The target is a c-axis lattice thermal conductivity at 300 K of 32.52 W/(m K) for CaO (rock salt), within 0.30 W/(m K). The corresponding strain along [111] under uniaxial stress is located by a sequence of PET-MAD-S 1.6+D3(BJ) calculations in UPET. The available runs are restricted to -1.6, -0.8, +0.8 and +1.6 %, and no intermediate settings can be computed.

A first calculation at +0.8 % gives 29.05 W/(m K).

As the result is too low and its dependence on the setting is not yet known, a second run follows at −0.8 %, which yields 31.66 W/(m K).

The straight line through the two most recent results meets the target at roughly −1.33 %. At −1.6 %, the nearest setting that can be used, the calculation gives 32.64 W/(m K).

This value meets the target of 32.52 W/(m K) within the tolerance, and no further run is needed.

The following table collects all runs described above, in chronological order.

| strain (%) | c-axis lattice thermal conductivity at 300 K (W/(m K)) |
|---|---|
| 0.8 | 29.05 |
| −0.8 | 31.66 |
| −1.6 | 32.64 |